Here we go through 9 crystals that contain aluminium, calculating the Debye temperature of one at a time with r2SCAN in the unnamed plane-wave code, until one reaches 769 K within 20 K. Earlier calculations give the mean nearest-neighbour distance for every candidate, as listed here.

| candidate | mean nearest-neighbour distance (Å) |
|---|---|
| Al4SbAsP2 (Pm) | 2.4219 |
| Al6AsN5 (P31m) | 1.9372 |
| Sc2AlInO6 (R3) | 1.9792 |
| Al3Rh (Cu3Au type) | 2.7187 |
| ScAlSi2O7 (C2) | 1.6885 |
| Sc3Al2N5 (Immm) | 2.1086 |
| AlIn3Sb3P (R3m) | 2.6000 |
| Al5Ga3As4P4 (Cm) | 2.3651 |
| LaAl (CsCl type) | 3.3010 |

Among crystals that contain aluminium, a larger mean nearest-neighbour distance has in earlier results mostly gone with a lower Debye temperature, and we use this to pick the next candidate.

First we calculate Al5Ga3As4P4 and obtain 423 K. We need a higher value, so we choose Al6AsN5 with its smaller mean nearest-neighbour distance of 1.9372 Å. It gives 783 K. This crystal is the one we were looking for.